Calculations with r2SCAN in VASP were run for GaInSb2 (P3m1) to find the share of Ga replaced by Al giving a transverse speed of sound of 2.316 km/s, within 0.008 km/s. The available settings were 0, 33.3, 66.7 and 100 %, and no runs were made at other values.

The search began with a run at 0 % and a result of 2.168 km/s.
The first result, obtained at the end of the available range, was too low. Only one direction was left to search, and 66.7 % was tried next. It gave 2.280 km/s.
Drawing a straight line through the last two results gave about 88 % for the target. The run at 100 %, the nearest possible setting, gave 2.321 km/s.
That met the target: at 100 %, the result was 2.321 km/s, after three runs in total.